Matching a chosen ionisation energy within a set of films with (100) faces

Goal of this workflow: among 10 films with (100) faces, find one whose ionisation energy is within 0.100 eV of 5.971 eV. The candidates are calculated one at a time in CP2K at the PBEsol level. We started from structures that had been relaxed with HSE06. The table below lists the band gap of each candidate, taken from earlier calculations.

```
candidate,crystal structure,film,band gap (eV)
SrAlGaSe4(100),P4/nbm,15.3 Å,1.89
Ba2Cu2O3(100),C2/m,19.4 Å,1.67
Cd4HgTe4Se(100),Imm2,4.5 Å,1.97
Sr3SiO(100),Pnma,7.1 Å,0.33
TaZn2N3(100),Cmc2_1,14.6 Å,2.24
Zn2GeSnAs4(100),I-4,14.4 Å,0.47
HfO2(100),P2_1/c,15.1 Å,3.75
TeO2(100),P2_12_12_1,4.3 Å,3.42
CdHg2Se2S(100),Cmc2_1,19.2 Å,0.43
ZnCd4Te4Se(100),I-4m2,6.7 Å,1.30
```

For films with (100) faces, earlier calculations suggest that band gap and ionisation energy tend to rise together. The choice of the next candidate follows this trend.

1. First up is TaZn2N3(100). The calculation gives an ionisation energy of 5.653 eV.
2. Since we fell short, the next choice is TeO2(100), with a larger band gap of 3.42 eV. Its result is 5.906 eV.

This crystal meets the target within the tolerance. The search took two runs in total.